## Matching a desired band gap within a set of crystals that contain nitrogen

Among 11 crystals that contain nitrogen, one with a band gap of 3.494 eV (tolerance 0.100 eV) is sought. Candidates are calculated one after the other with HSE06 in VASP. These calculations start from structures that had previously been relaxed with r2SCAN.

The mean atomic mass of each candidate is already known and is listed in the following table.

\begin{tabular}{lr}
\hline
candidate & mean atomic mass (u) \\
\hline
GaIn3N4 (Pm-3m) & 58.78 \\
YScAl2N4 (P2/m) & 30.48 \\
Sc3Al2GaN6 (Cm) & 28.55 \\
Zr2N2O (I4/mmm) & 45.29 \\
Sc3GaN4 (R-3m) & 32.58 \\
Mg2SbN3 (Cmc2\_1) & 35.40 \\
ScAlIn2N4 (I-4) & 44.70 \\
TaCrN2 (P4/mmm) & 65.24 \\
GaIn5N6 (P3m1) & 60.66 \\
YSc2In2N5 (R-3m) & 47.85 \\
Hf3Si3N8 (P-6) & 52.27 \\
\hline
\end{tabular}

Since earlier results for crystals that contain nitrogen show that a higher mean atomic mass mostly goes with a smaller band gap, the mean atomic mass serves as a guide in this search.

Starting with Zr2N2O, we obtain a band gap of 2.711 eV.

Since the value is too low, the next candidate is Mg2SbN3, with a lower mean atomic mass of 35.40 u. Its result is 2.717 eV.

This is too low, so a crystal with a lower mean atomic mass is next: Sc3Al2GaN6, whose mean atomic mass is 28.55 u. It gives 3.491 eV.

Since this is within the tolerance of the target, no further crystals need to be examined.